**Adjusting biaxial strain in the (0001) plane to obtain a given volume per atom for Li2TaNbO6 (R3)**

For Li2TaNbO6 (R3), we seek the biaxial strain in the (0001) plane that brings the volume per atom to 11.669 Å³, allowing a deviation of 0.030 Å³. The values come from VASP 6.6.1 calculations with PBE. Calculations are available at -1.5, -0.75, 0, +0.75 and +1.5 % and at no other settings.

A first calculation is made at 0 % and returns 11.500 Å³.

With the current result too low, the next step follows from the fact that stretching a crystal usually gives it more volume. That step is +1.5 %, and its value is 11.802 Å³.

A straight line through the last two runs reaches the target at about +0.84 %. The nearest available setting is +0.75 %, which gives 11.649 Å³.

This lies within the tolerance of the target, and the search ends after three runs.

The complete sequence of runs, as carried out, is summarised in the following table.

```
strain (%)  volume per atom (Å³)
0                         11.500
1.5                       11.802
0.75                      11.649
```